Search over share of S replaced by Te for a target Debye temperature in Pb4SeS3 (Pmmm)

Using CP2K with PBEsol, we locate the share of S replaced by Te at which Pb4SeS3 (Pmmm) reaches a Debye temperature of 192.2 K to within 2.0 K. The available settings are limited to 0, 33.3, 66.7 and 100 %.

At 0 %, the first calculation yields 224.3 K. Because the first run already sits at the end of the available range and its result is too high, the search continues on the one remaining side with 66.7 %, which yields 197.6 K. The value moves toward the target but does not reach it. We go further, to 100 %, and obtain 190.8 K. The result meets the target of 192.2 K within the tolerance, so the search stops after three runs. We interpolate between the calculated points and find that exactly 192.2 K lies near 93.1 %.